# Matching a wanted band gap in AlGa2InO6 (R3) by changing the biaxial strain in the (0001) plane

You want to know what biaxial strain in the (0001) plane brings the band gap of AlGa2InO6 (R3) to 4.674 eV, give or take 0.020 eV. I find out with HSE06@PBE in GPAW. The geometries are those relaxed with PBEsol, a separate step with another method. Keep in mind that the setup allows -4.5, -3, -1.5 and 0 % and nothing else.

The first run, at 0 %, gives 4.306 eV. A value below the target came from the very first run, which used an extreme setting. Only the settings on the opposite side are left, and −3 % is tried next, giving 4.612 eV. That is the right direction, but not yet far enough. At −4.5 %, further on, I get 4.667 eV. This meets the target 4.674 eV within the tolerance, so no further runs are needed.